**Matching a formation energy within crystals that contain bromine**

The goal is to find, among 13 crystals that contain bromine, one with a formation energy of −1.67 eV/atom ± 0.07 eV/atom. Each candidate is calculated with PET-OMAD-S in UPET. Earlier calculations give the following values of mean nearest-neighbour distance for the candidates.

| candidate | structure | mean nearest-neighbour distance (Å) |
|---|---|---|
| CsPbI2Br | P4/mmm | 3.280 |
| Sr2AgCBr | P4/mmm | 2.590 |
| CsRbSnI3Br3 | C2 | 2.927 |
| Rb2Ge2Br3Cl3 | P-4m2 | 2.852 |
| Cu3BrCl2 | I4/mmm | 2.437 |
| CsKAgBiBr6 | F-43m | 2.993 |
| K4PBr | R-3m | 3.194 |
| Rb2SeBr6 | Fm-3m | 2.822 |
| Cs2Au2Br3Cl3 | Fmm2 | 2.658 |
| Ag2PdBr4 | P4/mmm | 2.593 |
| Cs3RbPb4Br12 | Im-3m | 3.178 |
| Ca4IBr7 | Cm | 2.880 |
| Cs2BrCl | Heusler | 3.600 |

For crystals that contain bromine, earlier results link a larger mean nearest-neighbour distance to a lower formation energy in most cases. This trend guides which candidate is tried next.

First, K4PBr is calculated, giving a formation energy of −0.72 eV/atom. Too high. The next candidate, Cs2BrCl, has a larger mean nearest-neighbour distance of 3.600 Å and gives −1.93 eV/atom. That is too low, so a crystal with a smaller mean nearest-neighbour distance comes next: CsPbI2Br, with a mean nearest-neighbour distance of 3.280 Å. It gives −1.21 eV/atom. No untried candidate has a mean nearest-neighbour distance between 3.280 Å and 3.600 Å, which is where the results and the search rule place the wanted crystal. The search therefore stops after three runs. Of all results, the one for Cs2BrCl came closest, at −1.93 eV/atom.